Which of 14 crystals of four elements has a minimum direct gap of 2.308 eV, within 0.100 eV? We calculate the minimum direct gap one candidate at a time with N12-SX in VASP 6.6.1. All crystals entered the calculations in structures previously relaxed with r2SCAN.

The following table gives the known mean atomic mass for all candidates.

| candidate | structure | mean atomic mass (u) |
|---|---|---|
| GaCu2BS4 | I-42m | 42 |
| AlGaCu2S4 | I-42m | 44 |
| TaNbIn2O8 | P2 | 53 |
| AlIn2AsP2 | Cm | 66 |
| CaAlSbO | P6_3mc | 51 |
| CaAlAsO | P6_3mc | 39 |
| CaAlBiO | P6_3mc | 73 |
| Zn2SiSnO6 | R3 | 37 |
| BeAg2SnSe4 | I-4 | 82 |
| GaIn2AsP2 | Cm | 73 |
| GaTlCu2S4 | I-42m | 66 |
| In2BAsP2 | Cm | 63 |
| CaAlPO | P6_3mc | 29 |
| ScGaCu2S4 | I-42m | 46 |

For crystals of four elements, earlier results link a higher mean atomic mass to a smaller minimum direct gap in most cases. Candidates are picked with this in mind.

The first result, for CaAlPO, is 4.063 eV. The result exceeds the target. We move to a higher mean atomic mass and take CaAlSbO (51 u), which yields 2.184 eV. Too low. The next choice is ScGaCu2S4, whose mean atomic mass of 46 u is lower, and its result is 2.353 eV. That meets the target of 2.308 eV within the tolerance. The search ends here, after three runs.